The question is which isotropic strain gives PbO2 (rutile) an energy above the undeformed crystal of 15 meV/atom, to within 2 meV/atom, and it is answered by PBEsol calculations in the unnamed plane-wave code. Here the available settings are +0.6, +1.2, +1.8, +2.4 and +3 %, and results exist for no others.

We begin at +1.2 % and obtain 8 meV/atom. We know that the energy rises as the crystal is deformed further. With the value so far too low, this tells us to continue with +1.8 %, and that run yields 16 meV/atom. That is close enough to the target, and the search is complete after two runs.